Goal: find, among 11 crystals that contain germanium, one with a band gap of 4.919 eV (±0.200 eV). Each candidate is calculated in turn with HSE03 in VASP 6.6.1. Relaxation was done separately, with PBE. For all candidates the mean atomic mass is known already:

```
candidate    structure  mean atomic mass (u)
HfSi2GeO8        I-4m2                  36.3
ZnGeP2           I-42d                  50.0
HfGeO4            Cmmm                  52.5
GeSnO4              P2                  42.6
Y2GeSnO7            Cm                  43.7
GeSn2Te2Se       P-3m1                 107.4
ZrHfTiGeO8        Pmmm                  43.2
SiGe3             R-3m                  61.5
Si2GeSn3O12         P2                  37.6
GeSnS2              Cm                  63.9
GeO2            P3_221                  34.9
```

Going by past results for crystals that contain germanium, those with a higher mean atomic mass mostly show a smaller band gap, and the candidate is chosen accordingly.

GeSnO4 goes first and gives a band gap of 3.629 eV.

As the value fell short of the target, GeO2, whose mean atomic mass is lower at 34.9 u, was calculated next and gave 4.812 eV.

That is the one, so no further candidates need to be checked.